We asked at which pressure the volume per atom of AlGaSbN (R3m) reaches 16.858 Å³, to within 0.080 Å³, and answered this with PBE+D3(BJ) calculations in VASP 6.6.1. The setting can take only the values 0, 2, 4 and 8 GPa, and no other values were available for the calculations.

The search begins at 0 GPa, with a result of 17.826 Å³. Our value is too high. We know that pressure lowers the volume per atom, so the next setting to try is 2 GPa, and it yields 17.304 Å³. Fitting a straight line to the last two points gives an estimate of about 3.7 GPa. The next run is at the nearest available setting, 4 GPa, and gives 16.902 Å³. This is within the tolerance of the target, and the search ends here.